Among 10 crystals of space group P3m1, we look for one with a volume per atom of 24.04 Å³, within 0.70 Å³, calculating the volume per atom with PET-OMat-S in UPET 0.3.1 for one candidate at a time. The table below gives the mean atomic mass of each candidate, which is known beforehand.

| candidate | mean atomic mass (u) |
|---|---|
| Mg2Cd2HgSe5 | 87 |
| Si2Ge5Sn | 67 |
| VSi2SnC2 | 42 |
| TiTaMoC3 | 60 |
| Ti2CrSiC4 | 28 |
| ScInAsN | 62 |
| RuRe | 144 |
| Mg2Zn2SeS3 | 44 |
| MnFe2Co | 56 |
| Cd8Se3S5 | 81 |

For crystals of space group P3m1, earlier results indicate that the volume per atom is mostly larger where the mean atomic mass is higher. We rely on this when choosing candidates.

1. Calculating Ti2CrSiC4 first, we find a volume per atom of 11.93 Å³.
2. Since the value is too low, the next candidate should have a higher mean atomic mass. We chose Cd8Se3S5, with 81 u, and found 27.52 Å³.
3. The last two results, joined by a straight line, suggest a mean atomic mass of about 69 u. Among the remaining crystals, Si2Ge5Sn with 67 u is closest. Its result is 24.34 Å³.

This is within the tolerance of the target value, so this crystal is the one we were looking for, found after three runs.